The strain along [0001] under uniaxial stress that gives AlSb (wurtzite) a chosen minimum direct gap

The target is a minimum direct gap of 0.830 eV for AlSb (wurtzite), within 0.010 eV. The setting to vary is strain along [0001] under uniaxial stress. Each run uses RPBE+D3 in GPAW. The settings at which a calculation may be performed are restricted to -2.25, -1.5, -0.75 and 0 %.

Start at 0 %. The result is 1.061 eV.

An end setting was tried first, and the value was too high. The remaining settings all lie on one side of it. Next comes -1.5 %, which gives 0.944 eV.

The value moved toward the target. It did not reach it. A run at -2.25 %, further in the same direction, gives 0.832 eV.

This is within the tolerance. The search ends here.